### Computational screening of crystals of space group Fmmm that contain boron by formation energy

Using GPAW 26.7.0 with PBEsol, formation energy is calculated candidate by candidate to find which of 8 crystals of space group Fmmm that contain boron reaches −0.2847 eV/atom within 0.0200 eV/atom.

Below, the candidates are listed with their known mean atomic mass.

<table>
<tr><th>candidate</th><th>mean atomic mass (u)</th></tr>
<tr><td>NbReB</td><td>96.64</td></tr>
<tr><td>CoPtB</td><td>88.27</td></tr>
<tr><td>FeNiB</td><td>41.78</td></tr>
<tr><td>CoPdB</td><td>58.72</td></tr>
<tr><td>VMnB</td><td>38.90</td></tr>
<tr><td>FeCoB</td><td>41.86</td></tr>
<tr><td>CoNiB</td><td>42.81</td></tr>
<tr><td>TiMnB</td><td>37.87</td></tr>
</table>

Earlier results for crystals of space group Fmmm that contain boron indicate that those with a higher mean atomic mass mostly have a higher formation energy, which is used to guide the search.

Starting with CoPdB yields −0.0470 eV/atom. A lower mean atomic mass is needed, and TiMnB (37.87 u) is calculated next, returning −0.4926 eV/atom. Following a straight line through the last two results points to a mean atomic mass of roughly 47.60 u. The nearest candidate, CoNiB with 42.81 u, gives −0.3129 eV/atom. The search concluded without a match. Based on the results obtained and the rule guiding the selection, the desired crystal should have a mean atomic mass between 42.81 u and 58.72 u, yet none of the remaining untried candidates falls within this range. The closest computed value, −0.3129 eV/atom, was found for CoNiB.